The goal is the pressure that brings the lattice parameter c of Pt3Te4 (R-3m) to 35.683 Å, with a tolerance of 0.060 Å. The runs use r2SCAN in VASP. The available runs cover 0, 0.5, 1 and 2 GPa and no other settings.

The first run, at 0 GPa, gives 36.853 Å. The current result is too high, and pressure usually shortens the lattice parameters. The next run therefore uses 1 GPa and yields 36.187 Å. A straight line through the last two runs reaches the target at about 1.76 GPa. The nearest available setting is 2 GPa, which gives 35.703 Å. The result matches the target of 35.683 Å within the tolerance, and the search stops after three runs.

The table below lists all runs described above in the order in which they were made.

```
pressure (GPa),c (Å)
0,36.853
1,36.187
2,35.703
```